# Biaxial strain in the (100) plane as a means to set the mean nearest-neighbour distance of Al2GaAs2P (Imm2)

The target is a mean nearest-neighbour distance of 2.3596 Å ± 0.0020 Å for Al2GaAs2P (Imm2). The required biaxial strain in the (100) plane is found from GFN1-xTB runs in tblite. The accessible settings are restricted to -3, -2, -1 and 0 %.

The first run, at 0 %, gives 2.3945 Å. The current value is too high, and stretching a crystal usually moves its atoms apart. The search therefore moves to -1 %, with 2.3826 Å.

A linear estimate from the last two runs points to about -2.9 %. We run the nearest setting, -3 %, and obtain 2.3607 Å. This meets the target of 2.3596 Å within tolerance, ending the search after three runs.